# Looking for the biaxial strain in the (001) plane that gives ZrTiSi2 (Pmn2_1) the wanted volume per atom

At which biaxial strain in the (001) plane does the volume per atom of ZrTiSi2 (Pmn2_1) come to 15.64 Å³, give or take 0.03 Å³? We answer this with MACE-MPA-0 runs in MACE. The available settings are limited to -2.4, -1.6, -0.8 and 0 %, and the answer must be sought among these.

Run 1 at 0 % gives 16.21 Å³.

With the value too high and knowing that stretching a crystal usually gives it more volume, we step over to -0.8 %. That run gives 16.02 Å³.

From a straight line through the two latest results, the target should be near -2.40 %. At -2.4 %, the closest option, the result is 15.66 Å³.

Close enough to 15.64 Å³, so we're done.